## Tuning the mean nearest-neighbour distance of Zr4N3 (R3m) through the biaxial strain in the (0001) plane

The mean nearest-neighbour distance of Zr4N3 (R3m) should come to 2.285 Å, within 0.001 Å. I searched for the biaxial strain in the (0001) plane that does this, using r2SCAN in VASP 6.6.1. Keep in mind that the settings are limited to -1.6, -0.8, 0, +0.8 and +1.6 %.

I began with a run at 0 %. It came out at 2.273 Å. We are too low at this point. It is known that stretching a crystal usually moves its atoms apart. That points to +0.8 %, which gives 2.280 Å. A straight line through the two latest results hits the target near +1.37 %. The nearest setting is +1.6 %, and there the result was 2.286 Å. This lies within the tolerance of the target. The search took three runs.